In this protocol the biaxial strain in the (001) plane is varied until the mean nearest-neighbour distance of C (diamond), calculated with LDA in GPAW 26.7.0, matches 1.5082 Å within 0.0020 Å. Within the present set of calculations, the setting can take only the values -2.4, -1.2, 0, +1.2 and +2.4 %, and values in between are not accessible.

We begin at 0 %, where the calculation yields 1.5298 Å. As the current result is too high and stretching a crystal usually moves its atoms apart, the search continues on the side this indicates, with -2.4 %. That run gives 1.5089 Å. This lies within the tolerance around the target of 1.5082 Å, so the search ends here after two runs.